Which of the crystals of space group R32 reaches the wanted formation energy

We search 11 crystals of space group R32 for a formation energy of −0.884 eV/atom within 0.100 eV/atom, running PBEsol in Quantum ESPRESSO for one candidate after another.

Previous calculations provide the mean nearest-neighbour distance of every candidate, as listed below.

| candidate | mean nearest-neighbour distance (Å) |
|---|---|
| Ca6Ti2CoNiO12 | 2.06 |
| LaYAl2Se6 | 2.59 |
| Mo3P2C | 2.33 |
| SrZr3O6 | 2.10 |
| NaLiNb2S6 | 2.44 |
| SrHf3O6 | 2.08 |
| SrTi3O6 | 1.99 |
| CaTiAl2O6 | 1.89 |
| KLiNb2O6 | 2.07 |
| Al2Ru3Mo3 | 2.48 |
| Y2TiSnO6 | 2.03 |

The choice of candidate follows a trend seen in earlier results for crystals of space group R32: a larger mean nearest-neighbour distance mostly comes with a higher formation energy.

The first candidate is Ca6Ti2CoNiO12, with a formation energy of −2.671 eV/atom. Too low. The next candidate, NaLiNb2S6, has a larger mean nearest-neighbour distance of 2.44 Å and gives −0.919 eV/atom. This is the crystal the search was looking for.